At which pressure does the volume per atom of Te (P3_121) come to 30.2 Å³, within 0.1 Å³? This was determined from PBE+D3(BJ) calculations in CP2K 2026.2. It should be kept in mind that calculations are possible at 0, 1.5, 3 and 4.5 GPa and at no other settings.

Starting at 4.5 GPa, the result is 29.5 Å³. The value so far is too low. Since pressure lowers the volume per atom, the next run uses 1.5 GPa, which gives 31.2 Å³. A linear estimate from the last two runs puts the target at about 3.3 GPa. The closest setting available, 3 GPa, was used and gives 30.2 Å³. That lies within the tolerance, and no further runs were needed.